Which of 10 films that contain silicon has an ionisation energy of 4.941 eV, within 0.050 eV? To answer this, the candidates are calculated one at a time with rev-vdW-DF2 in CP2K. All structures had first been relaxed with PBE. For each candidate, the band gap is already known from earlier calculations. The following table gives these values.

```
candidate	crystal structure	film	band gap (eV)
Si2Ge3Sn(100)	Pmn2_1	4.1 Å, H-capped	1.9
SiSnC2(110)	I-42d	8.4 Å	0.3
HfTiSi2C4(11-20)	P3m1	8.1 Å	0.9
SiGe2Sn(11-20)	P3m1	4.2 Å, H-capped	2.4
SiGe(11-20)	P3m1	4.0 Å, H-capped	2.2
SnGeSiC(11-20)	P3m1	7.5 Å	0.2
TaSiC2(11-20)	R3m	6.4 Å	0.2
HfSiC2(11-20)	R3m	9.9 Å	0.8
Si2Ge2SnC(100)	Imm2	3.8 Å	0.9
Si2Sn(110)	Imma	7.7 Å, H-capped	1.6
```

Earlier results for films that contain silicon show that those with a larger band gap mostly have a higher ionisation energy. This guides the choice. HfSiC2(11-20) is the first candidate. Its ionisation energy is 3.897 eV. Since this is too low, SiGe2Sn(11-20) is chosen next. Its band gap, 2.4 eV, is larger. It gives 5.538 eV. On a straight line through the last two points, the target lies at a band gap of about 1.8 eV. Si2Ge3Sn(100), with 1.9 eV, is nearest among those left. Its result is 5.153 eV. A straight line through the last two results puts the target at a band gap of about 1.6 eV. Of the candidates left, Si2Sn(110) comes nearest, at 1.6 eV. It gives 4.920 eV. The value is close enough to 4.941 eV. This crystal is therefore the answer.